### Finding the biaxial strain in the (0001) plane that gives Co4Si3Ge (R3) a target strain normal to the plane

For Co4Si3Ge (R3), the biaxial strain in the (0001) plane is sought at which the strain normal to the plane comes to 0.4 % (within 0.1 %). Calculations with MACE-MPA-0 in MACE were used for this. Runs can only be performed at the following settings: -1, -0.5, +0.5 and +1 %.

Starting at +1 %, the result is -0.7 %. The value so far is too low. Since a crystal that is stretched in a plane usually gets thinner across it, the next run uses +0.5 %, which gives -0.4 %. From a straight line through the two most recent results, the target should be met near -0.83 %. The run was made at -1 %, the nearest possible setting, giving 0.8 %. A linear estimate from the last two runs puts the target at about -0.50 %. The closest setting available, -0.5 %, was used and gives 0.4 %. That lies within the tolerance, and no further runs were needed.